Which of 8 crystals of space group P-43m that contain sulfur has a minimum direct gap of 3.197 eV, within 0.070 eV, is determined by calculating the minimum direct gap of one candidate at a time with r2SCAN in VASP. Geometries were taken from a prior relaxation with PBE. The table below gives the known mean atomic mass of every candidate.

| candidate | mean atomic mass (u) |
|---|---|
| Rb3NaLi4S4 | 36.28 |
| K3NaLi4S4 | 24.69 |
| NaLi4Tl3S4 | 66.01 |
| Y3BePS4 | 48.33 |
| ZnCd3S4 | 66.36 |
| Cd4Se3S | 89.83 |
| NaLi4Ag3S4 | 41.88 |
| Y4Sb2S3 | 77.26 |

The selection relies on a trend seen in earlier results for crystals of space group P-43m that contain sulfur: a higher mean atomic mass mostly accompanies a smaller minimum direct gap.

The first candidate is Y4Sb2S3, with a calculated minimum direct gap of 0.170 eV.

Since the value falls short of the target, the search moves to a lower mean atomic mass and takes K3NaLi4S4 (24.69 u). Its result is 3.215 eV.

The value is within the tolerance of the target, so this is the crystal that was looked for, and two runs were needed.